Selecting from crystals that contain aluminium a crystal of given effective electron mass

This section follows a search among 10 crystals that contain aluminium for an effective electron mass of 1.428 mₑ, within 0.050 mₑ, in which the candidates are calculated one at a time with PBE in VASP. The table below gives the minimum direct gap of every candidate, taken from earlier calculations.

```
candidate           minimum direct gap (eV)
AlGa2In3N6 (P31m)                     0.476
Na2AlInSi4O12 (C2)                    4.337
Al4SbAs2P (P-42m)                     0.626
AlInHgSe2O2 (C2)                      1.181
LaScAl2O6 (I-42m)                     3.058
LiAlIr4O8 (F-43m)                     0.921
YScAl2N4 (Cmmm)                       0.837
AlInO3 (P6_3/mmc)                     2.454
Al4SbP3 (Amm2)                        0.534
Sc2Al2BN5 (R3m)                       2.155
```

In earlier results for crystals that contain aluminium, the minimum direct gap and the effective electron mass have mostly risen together, so that a larger minimum direct gap points to a larger effective electron mass. This serves as a guide for the search.

A first calculation, for YScAl2N4, gives 0.258 mₑ. The value is below the target, and the next candidate is therefore LaScAl2O6, whose minimum direct gap of 3.058 eV is larger. Its result is 1.411 mₑ. This meets the target 1.428 mₑ within the tolerance, and the search among the crystals concludes after two runs.